### How we set the volume per atom of TeSeO4 (Ima2) by changing the biaxial strain in the (100) plane

The question was at which biaxial strain in the (100) plane the volume per atom of TeSeO4 (Ima2) would reach 14.417 Å³, within 0.090 Å³, and we answered it with PET-OMAD-S calculations in UPET. Only the settings -4.5, -3, -1.5 and 0 % are admissible for the calculations.

At -4.5 %, the starting point, the calculation gave 14.194 Å³. Since stretching a crystal usually gives it more volume, and our value was too low, we went to -1.5 % next. It came out at 15.062 Å³.

With the target caught between the runs at -4.5 % and -1.5 %, the next step was -3 %, between them. The result was 14.621 Å³. We had bracketed 14.417 Å³ between the neighbouring settings -4.5 % and -3 %, but both results missed it by more than the tolerance. -3 % was the closer, with 14.621 Å³. If we drew a straight line between the two, it met the target at around -3.7 %.

Here are all the runs we just went through, in the order we did them.

```
strain (%)  volume per atom (Å³)
-4.5                      14.194
-1.5                      15.062
-3                        14.621
```